### The mean nearest-neighbour distance of NiPd4Pt3Si8 (Pm) as a function of the strain along [100] under uniaxial stress

To find out at which strain along [100] under uniaxial stress the mean nearest-neighbour distance of NiPd4Pt3Si8 (Pm) equals 2.4214 Å to within 0.0005 Å, a series of MACE-MPA-0 calculations was run in MACE 0.3.16. Only the settings -3, -1.5, 0, +1.5 and +3 % were available for the runs.

The first run, at -1.5 %, gives 2.4139 Å.

It is known that stretching a crystal usually moves its atoms apart. As the current value was too low, this pointed towards 0 %, and that run returned 2.4163 Å.

A linear estimate from the last two runs puts the target near +3.2 %, so I chose the nearest available setting, +3 %, where the result is 2.4214 Å.

This value is sufficiently close to the target, and so no further runs were needed.

The following table brings together each of these runs, listed in the order they were done.

```
strain (%)  mean nearest-neighbour distance (Å)
-1.5                                     2.4139
0                                        2.4163
3                                        2.4214
```